Finding a target effective hole mass among crystals of four elements

Among 11 crystals of four elements, we look for one whose effective hole mass equals 0.337 mₑ within 0.060 mₑ. FLEUR MaX-R8.1 calculates the effective hole mass at the PBEsol level for one candidate at a time. These calculations use structures previously relaxed with HSE06.

We already know the band gap of each candidate from earlier calculations, listed here.

| candidate | structure | band gap (eV) |
|---|---|---|
| AlCdPS | R3m | 1.70 |
| Lu2ScAlO6 | C2/m | 3.83 |
| BeCdSi2As4 | I-4 | 1.07 |
| Lu2CdSiO6 | R-3 | 3.08 |
| Mg5HgSe2S4 | P3m1 | 1.19 |
| LaYGa2O6 | R32 | 3.85 |
| ScCdPS | R3m | 1.70 |
| ScTaSn2O6 | Fm-3m | 1.78 |
| La2ScAlO6 | C2/m | 3.96 |
| Ga2CuPS2 | I-4m2 | 0.36 |
| LuMgNO | P4/mmm | 0.81 |

For crystals of four elements, earlier results link a larger band gap to a larger effective hole mass in most cases, and the search follows this trend.

We start with La2ScAlO6, which gives 1.429 mₑ.

That is too high, so the next candidate has a smaller band gap: ScTaSn2O6, at 1.78 eV. It gives 0.376 mₑ.

This crystal satisfies the target of 0.337 mₑ within the tolerance, and the search closes after two runs.